Among 9 crystals that contain nickel, we look for one whose Young's modulus equals 239 GPa to within 3 GPa. The Young's modulus is calculated with MACE-MPA-0 in MACE, one candidate after another.

The following table summarises the volume per atom for all candidates, as obtained in earlier calculations.

```
candidate,structure,volume per atom (Å³)
MnFeNi5Pd,Amm2,11.96
NiCu3Au2Sn2,Pm,15.88
LiNiRhBi,F-43m,15.61
Ni3Pd2PtSi3,Pm,13.11
NiPd2RuGe2,P-4m2,14.77
HfFeCoNi,Pmm2,13.85
NiPdSn4,P4/mmm,22.47
Ga2Ni3Sb2,C2/m,17.24
Al2Ni7Sn2,P-6m2,13.63
```

For crystals that contain nickel, earlier results suggest that the volume per atom and the Young's modulus tend to move in opposite directions: a larger volume per atom mostly comes with a lower Young's modulus. This helps us choose among the candidates.

1. Our first choice is NiPd2RuGe2, for which we obtain 91 GPa.
2. Since the value is too low, the search turns to a smaller volume per atom, choosing MnFeNi5Pd (11.96 Å³). It gives 238 GPa.

For MnFeNi5Pd we obtain 238 GPa, which meets the target of 239 GPa, and we stop after two runs.